We determine the biaxial strain in the (110) plane for which the density of ZnGeAs2 (I-42d) equals 5.382 g/cm³ within 0.008 g/cm³, and we do so by running PET-MAD-S 1.6 calculations in UPET. The calculations are possible at -1.5, -1, -0.5 and 0 % and at no other setting.

The first run, at -1.5 %, gives 5.402 g/cm³. The current value is too high, and stretching a crystal usually lowers its density. The next setting is therefore -0.5 %. It returns 5.326 g/cm³. Since the results at -1.5 % and -0.5 % bracket the target, we choose -1 %, which lies between them, and obtain 5.364 g/cm³. The target of 5.382 g/cm³ lies between the results for -1.5 % and -1 %, two neighbouring settings, but neither result falls within the tolerance. The closest is -1 %, with 5.364 g/cm³. A straight line between the two results reaches the target at about -1.24 %.

To keep track of the steps, the table below sets out every run in the order in which it happens.

| strain (%) | density (g/cm³) |
|---|---|
| -1.5 | 5.402 |
| -0.5 | 5.326 |
| -1 | 5.364 |